### Solution: choosing among crystals of space group P31m by formation energy

Here the candidates are 9 crystals of space group P31m, and the target is a formation energy of -0.555 eV/atom within 0.020 eV/atom. We compute it with PBEsol+D3 in SIESTA 5.4.2 for one crystal at a time. The table below lists the volume per atom for each candidate, taken from earlier calculations.

```
candidate   volume per atom (Å³)
Al5InSb6                    30.0
ZnCd5SeS5                   23.8
Cd6SeS5                     24.7
Cd6Se5S                     27.0
Al5InN6                     11.1
Cd5HgSeS5                   24.8
Al5InP6                     21.2
Al5InAs6                    23.7
Al2Ga3InN6                  11.6
```

Among crystals of space group P31m, a larger volume per atom has so far mostly gone with a higher formation energy. This guides the choice of the next candidate. Starting with Al5InN6, we find a formation energy of -1.430 eV/atom. The result is below target, so Cd6Se5S, with a larger volume per atom of 27.0 Å³, is next. It gives -0.561 eV/atom. This is the crystal that meets the target of -0.555 eV/atom, so the search is complete.